**Tuning the volume per atom of NbSnS2 (P6_3/mmc) by pressure**

To find the pressure giving NbSnS2 (P6_3/mmc) a volume per atom of 20.598 Å³ (tolerance 0.070 Å³), a series of r2SCAN calculations was run in GPAW 26.7.0. Calculations are available only at the following settings: 0, 1.5, 3, 4.5 and 6 GPa.

A first calculation at 0 GPa yields 20.996 Å³. Given that the present value is too high and that pressure lowers the volume per atom, the appropriate next setting is 1.5 GPa. It gives 20.619 Å³. This meets the target of 20.598 Å³ within the tolerance, and the search stops here.